Among 12 crystals of three elements, we seek one whose maximum zone-centre phonon frequency without LO shift is 251.0 cm⁻¹, within 20.0 cm⁻¹. Calculations with PET-OMat-S in UPET check the candidates one at a time. For each candidate, the bulk modulus comes from earlier calculations. They are listed here.

| candidate | bulk modulus (GPa) |
|---|---|
| AlCu6Bi (Pmm2) | 96 |
| Li3GaIn (R3m) | 35 |
| Al4Ni3Pt (Cmmm) | 164 |
| VAlMo (I4mm) | 162 |
| Ga4InAs5 (R3m) | 56 |
| In2AuSb2 (C2/c) | 58 |
| NiCu2Sn (Pmmn) | 126 |
| WMo5N6 (C2/m) | 348 |
| ZrTa4C5 (C2/m) | 291 |
| TaAlAs (C2) | 137 |
| NbNiGe (P6_3mc) | 167 |
| FePdB2 (Imma) | 242 |

A rule of thumb guides the next pick. In earlier results for crystals of three elements, those with a higher bulk modulus mostly have a higher maximum zone-centre phonon frequency without LO shift.

1. For VAlMo, the first candidate, the maximum zone-centre phonon frequency without LO shift is 349.7 cm⁻¹.
2. The result is above the target. We turn to a crystal with a lower bulk modulus: AlCu6Bi, at 96 GPa. Its result is 299.6 cm⁻¹.
3. To bring the value down, we need a lower bulk modulus. Ga4InAs5 has 56 GPa and gives 255.2 cm⁻¹.

That matches the target of 251.0 cm⁻¹. The search ends here, after three runs.